The aim here is to find the biaxial strain in the (001) plane that gives Cu3AsS4 (P-43m) a mean nearest-neighbour distance of 2.302 Å within 0.001 Å. All calculations were done with rMS-RPBEl in VASP 6.6.1. Only 0, +0.8, +1.6 and +2.4 % can be used as settings.

At 0 %, the first calculation yields 2.291 Å. I found the value to be too low. As stretching a crystal usually moves its atoms apart, the next setting to try was +0.8 %, and it gave 2.296 Å. A linear estimate from the last two points gives about +1.76 %, so I chose the nearest available setting, +1.6 %. This yields 2.302 Å. That is close enough to the target of 2.302 Å, and no further runs were needed.